This part looks for the thickness of a film with (110) faces that gives Pt (fcc) a mean nearest-neighbour distance of 2.699 Å, within 0.003 Å. All runs use MACE-MPA-0 in MACE 0.3.16. The workflow supports runs at 4.2, 7, 9.8 and 12.6 Å and at no other settings.

The first run, at 12.6 Å, gives 2.740 Å. A first run at the outermost setting gave a value that was too high. The only way to go from there is toward the other end, so we tried 9.8 Å next and got 2.721 Å. We are getting closer but have not reached the target yet, so we continue to 7 Å, which gives 2.700 Å. That falls within the tolerance, which finishes the search after three runs.